Calculations with PBE+D3(BJ) in VASP determine the work function of 13 sheets that contain tantalum, one at a time, until one comes to 5.9 eV, within 0.1 eV.

Earlier calculations give the mean nearest-neighbour distance for every candidate, as listed below.

| candidate | form | mean nearest-neighbour distance (Å) |
|---|---|---|
| TaWTe4 | 2 layers | 2.7363 |
| TiTaSe2S2 | 2 layers | 2.4783 |
| TaTe2 | 4 layers | 2.7875 |
| Ta2PdSe2S4 | 2 layers | 2.4343 |
| ZrTaSnS6 | 2 layers | 2.5017 |
| TaSbSe4 | 2 layers | 2.6186 |
| HfTaTe2S2 | 2 layers | 2.5994 |
| TaS2 | parallel, S over a hollow | 2.4688 |
| TaMoSe2S2 | 2 layers | 2.4667 |
| Ta2SiS2 | single layer | 2.5030 |
| TaNbO4 | 2 layers | 2.0271 |
| TaMoS4 | single layer | 2.4265 |
| Ta2PdSe4S2 | single layer | 2.4649 |

Earlier data on sheets that contain tantalum show that the work function is mostly smaller where the mean nearest-neighbour distance is larger. This holds for sheets that contain tantalum and directs the search.

TaSbSe4 comes first and gives a work function of 5.4 eV. Since the value is below the target, Ta2PdSe4S2 is chosen for its smaller mean nearest-neighbour distance of 2.4649 Å. Its result is 5.3 eV. Contrary to the rule, Ta2PdSe4S2 leads away from the target. The mean nearest-neighbour distance alone does not decide the outcome, and the search continues. With the value too low, the next candidate is TaMoS4, with a smaller mean nearest-neighbour distance (2.4265 Å). It yields 5.9 eV. This crystal satisfies the target, and no further candidates are needed.